This search looked for the biaxial strain in the (0001) plane that brought the mean nearest-neighbour distance of GaInO3 (R32) to 2.0453 Å, with a tolerance of 0.0020 Å, using PET-MAD-S 1.6 in UPET. Only the settings -2, -1, 0, +1 and +2 % were available for the runs.

Starting at -2 %, the calculated value was 2.0090 Å.

At this point the result was too low. It is known that stretching a crystal usually moves its atoms apart. The search therefore moved to 0 %, which gave 2.0262 Å.

The last two runs, joined by a straight line, pointed to about +2.2 %. At +2 %, the closest available setting, the result was 2.0450 Å.

With the result within the tolerance around the target of 2.0453 Å, the search was complete after three runs.

Each run from the steps above appears in the table below, listed in the order of execution.

| strain (%) | mean nearest-neighbour distance (Å) |
|---|---|
| -2 | 2.0090 |
| 0 | 2.0262 |
| 2 | 2.0450 |